Calculations with r2SCAN, performed in the unnamed plane-wave code, are used to determine the biaxial strain in the plane normal to [111] at which InAs (zinc blende) attains an energy above the undeformed crystal of 3.6 meV/atom, within 0.7 meV/atom. No settings other than -2.5, -2.08, -1.67, -1.25, -0.83 and -0.42 % are accessible to calculation.

The search begins at -0.42 %, where the result is 0.4 meV/atom. At this stage the result was too low. It is known that the energy rises as the crystal is deformed further. Accordingly, the search moved to -0.83 %, where the calculated value was 1.5 meV/atom. The change was in the right direction but insufficient. Continuing to -1.67 % gives 6.2 meV/atom. The target lies between the results at -1.67 % and -0.83 %, so the next run is made at -1.25 %, between them. It gives 3.4 meV/atom. This result lies within the tolerance, and the search ended.